### Determination of the biaxial strain in the (001) plane at which Hf3Ti5Si8 (Pm) attains a target volume per atom

For Hf3Ti5Si8 (Pm), the biaxial strain in the (001) plane giving a volume per atom of 15.778 Å³, with a tolerance of 0.020 Å³, was searched for. The calculations were carried out at the PET-MAD-S 1.6 level using UPET. Calculations can be performed only at the following settings: 0, +0.5, +1 and +1.5 %.

A first calculation was made at 0 %, yielding 15.657 Å³.

A value that is too low has been obtained up to this point. Since stretching a crystal usually gives it more volume, the setting +0.5 % is selected next, and the result is 15.775 Å³.

The tolerance is met, and the search is concluded with two runs in total.